Calculations (LDA, CP2K) are used to find at which pressure the lattice parameter c of GaB5As2N4 (P3m1) equals 22.516 Å, to within 0.100 Å. Runs are possible only at the following settings: 0, 2, 4 and 8 GPa.

Starting at 0 GPa, a value of 23.698 Å is found. Result so far: too high. It is known that pressure usually shortens the lattice parameters. Accordingly, 4 GPa was run next and gave 22.174 Å. Bracketed by 0 GPa and 4 GPa, the target is next sought at 2 GPa: 22.765 Å. The target of 22.516 Å is bracketed by the results for 2 GPa and 4 GPa, and these settings are neighbours, but both results are outside the tolerance. The search therefore ends without a setting. The closest result is 22.765 Å, obtained with 2 GPa. A straight line between the two results gives about 2.8 GPa.